**Determination of the biaxial strain in the (100) plane that gives CdSiAs2 (I-42d) a prescribed density**

The aim is to establish the biaxial strain in the (100) plane for which the density of CdSiAs2 (I-42d) lies within 0.008 g/cm³ of 4.987 g/cm³. To this end, runs at several settings were made with mBEEF in VASP. It should be understood that results can be obtained solely at -1, 0, +1 and +2 %.

The first run, at 0 %, gives 5.037 g/cm³.

The value obtained so far is too high. Since stretching a crystal usually lowers its density, the next run is made at +2 %, which gives 4.935 g/cm³.

A straight line through the last two runs reaches the target at about +1.0 %. The nearest available setting is +1 %, which gives 4.985 g/cm³.

It agrees with the target of 4.987 g/cm³ within the tolerance, which concludes the search.